The task is to find, among 14 films with (10-10) faces, a crystal whose surface energy is 1.84 J/m², to within 0.06 J/m². Each candidate is calculated in turn with PBEsol in GPAW. We begin with what is already known. Earlier calculations provide the mean nearest-neighbour distance for every candidate, and these values are collected here.

```
candidate         crystal structure    film  mean nearest-neighbour distance (Å)
CuI(10-10)                 wurtzite  14.5 Å                                 2.55
HfGaCo(10-10)                 P-62m  17.9 Å                                 2.51
CrPtTe4(10-10)                P-3m1  13.7 Å                                 2.63
In(10-10)                  P6_3/mmc   8.6 Å                                 3.27
MoSiC2(10-10)                P6_3mc   8.0 Å                                 1.89
ZnCu(10-10)                    R-3m   4.5 Å                                 2.44
ZrCdN2(10-10)                  R-3m   5.7 Å                                 2.02
Pb6SeS5(10-10)                P-3m1  10.9 Å                                 2.75
ZnS(10-10)                 wurtzite   9.8 Å                                 2.26
Sr(10-10)                       hcp  14.5 Å                                 4.13
Al6SeC3S2(10-10)               P31m  10.4 Å                                 2.02
In2BiTe3(10-10)               P-3m1   3.8 Å                                 2.84
ZnTe(10-10)                  P6_3mc  11.1 Å                                 2.57
PtSn(10-10)               NiAs type  10.7 Å                                 2.70
```

Among films with (10-10) faces, earlier results show a general pattern: where the mean nearest-neighbour distance is larger, the surface energy is mostly lower. This helps guide the search.

Our first choice is CuI(10-10), and its surface energy turns out to be 0.16 J/m².

That is too low, so the next candidate should have a smaller mean nearest-neighbour distance: MoSiC2(10-10), at 1.89 Å. It gives 1.80 J/m².

With this result the search ends: this crystal is the one that was looked for.